Among 12 crystals of three elements, one with a density of 2.55 g/cm³, within 0.30 g/cm³, is sought. Each candidate gets a separate rev-vdW-DF2 calculation in Quantum ESPRESSO.

For guidance, the mean atomic mass of each candidate is given here.

| candidate | structure | mean atomic mass (u) |
|---|---|---|
| Al2Ge2O5 | P-3m1 | 31.02 |
| PbBrF | P4/nmm | 102.03 |
| ZrSeS | P2/m | 67.42 |
| GeSnS2 | P4/nmm | 63.86 |
| Sn4Se3S | Pm | 92.98 |
| W3MoSe8 | P-6m2 | 106.60 |
| Mg3H4O5 | P-3m1 | 13.08 |
| NiPb2N2 | I4/mmm | 100.22 |
| Sb4Te5Se | Cm | 120.40 |
| Zr3Te2Se4 | P-3m1 | 93.86 |
| BeGeF4 | Pnma | 26.27 |
| WBiI | P-6m2 | 173.24 |

Earlier results for crystals of three elements show that a higher mean atomic mass mostly goes with a higher density. This guides the choice.

Candidate one is WBiI, at 11.30 g/cm³. Too high, so the search moves to a lower mean atomic mass and takes BeGeF4 (26.27 u), which yields 3.23 g/cm³. Drawing a straight line through the two latest points gives a mean atomic mass near 13.89 u, so Mg3H4O5 (13.08 u) is next. It gives 2.57 g/cm³. The search ends here. This crystal meets the target of 2.55 g/cm³.